**Matching a desired minimum direct gap within a set of crystals of space group P1**

Among 12 crystals of space group P1, one with a minimum direct gap of 1.222 eV (tolerance 0.100 eV) is sought. Candidates are calculated one after the other with PBEsol in VASP.

For each candidate, the volume per atom is already known from previous calculations. The values are:

| candidate | volume per atom (Å³) |
|---|---|
| ScInSiSnO7 | 13.123 |
| ZrTi3O8 | 10.161 |
| AlGaIn2Te6 | 33.208 |
| Zr3Si6Ge3N16 | 12.376 |
| CdAg2HgAs2S6 | 21.447 |
| BPO4 | 10.042 |
| ZnAg2HgAs2S6 | 20.861 |
| ScAlGa2O6 | 10.811 |
| HfTi7O16 | 10.928 |
| Al5Ga3As8 | 22.844 |
| TeSe5 | 25.296 |
| TiSi2GeN4O2 | 13.283 |

For crystals of space group P1, previous results indicate that the minimum direct gap is mostly smaller where the volume per atom is larger. This trend is used to choose candidates. We start with ScInSiSnO7, which gives 2.889 eV. That is above the target, so we choose CdAg2HgAs2S6, whose volume per atom of 21.447 Å³ is larger. It gives 1.294 eV. It matches the target of 1.222 eV within the tolerance, and the search stops after two runs.